**Finding the pressure that gives MgO (rock salt) the wanted band gap**

Goal: find the pressure at which the band gap of MgO (rock salt) is 4.775 eV, give or take 0.020 eV. The calculations are done with PBEsol in Quantum ESPRESSO. The available settings are 0, 1.5, 3 and 4.5 GPa, and no others can be run.

We start at 0 GPa and get 4.634 eV. The first run already used the setting at one end of the range, and the result came out too low. That leaves only the settings on one side, so the next run uses 3 GPa, which gives 4.812 eV. The target lies between the results at 0 GPa and 3 GPa, so we try 1.5 GPa, which lies between them. It gives 4.725 eV. The search ends without a match. The target of 4.775 eV lies between the results for 1.5 GPa and 3 GPa, which are neighbouring settings, but neither result is within the tolerance. The closest is 3 GPa with 4.812 eV. A straight line between the two results would reach the target at about 2.4 GPa.